Calculations with MACE-MPA-0, done in MACE, are used to find the biaxial strain in the (0001) plane at which the volume per atom of ScGa2InO6 (R3) comes to 11.065 Å³, within a tolerance of 0.020 Å³. For reference, the available settings are -1.5, -0.75, 0, +0.75 and +1.5 %, and no others.

A first run is made at 0 %. The result is 11.265 Å³. So far the result is too high, and stretching a crystal usually gives it more volume. The search therefore continues with -0.75 %, and the value becomes 11.164 Å³.

A straight line through the last two runs reaches the target at about -1.49 %. The nearest available setting is -1.5 %, which gives 11.062 Å³. That is close enough to the target of 11.065 Å³, and the search stops here.